Calculations with PBEsol in VASP are used to track down the biaxial strain in the (001) plane at which the minimum direct gap of LaTaO4 (Cmc2_1) comes to 3.329 eV, allowing a margin of 0.004 eV. Runs are available at 0, +1.2, +2.4 and +3.6 % and at no other settings.

The first run, at 0 %, gives 3.376 eV.

The search began at the edge of the range, where the result turned out too high. That narrowed the options to settings on one side only, and the following run, with +2.4 %, gives 3.321 eV.

The runs at 0 % and +2.4 % fall on either side of the target, so the next one goes to +1.2 %, between them, giving 3.340 eV.

No available setting delivers the target of 3.329 eV within the tolerance. It lies between the results of the neighbouring settings +1.2 % and +2.4 %, of which +2.4 % is closer at 3.321 eV. Drawing a straight line between those two results suggests the target would be met at around +1.9 %.